### The strain along [11-20] under uniaxial stress at which InCuSe2 (R3m) reaches a given mean nearest-neighbour distance

At what strain along [11-20] under uniaxial stress does the mean nearest-neighbour distance of InCuSe2 (R3m) come to 2.5022 Å, within 0.0004 Å? This is answered by calculations with PET-OMat-S, carried out in UPET. The data set contains runs for -2, -1, 0, +1 and +2 %, and for no other settings.

A first run is made at +2 %. It gives 2.5077 Å. The value so far is too high. Since stretching a crystal usually moves its atoms apart, the next run uses +1 %, which gives 2.5065 Å. From a straight line through the last two points, the target lies at about -2.6 %. The run at -2 %, which is closest to that, gives 2.4997 Å. A linear estimate from the last two runs gives about -0.9 %. The next run is therefore at -1 %, the nearest available setting, and the result is 2.5021 Å. That lies close enough to the target of 2.5022 Å, so no further runs are needed.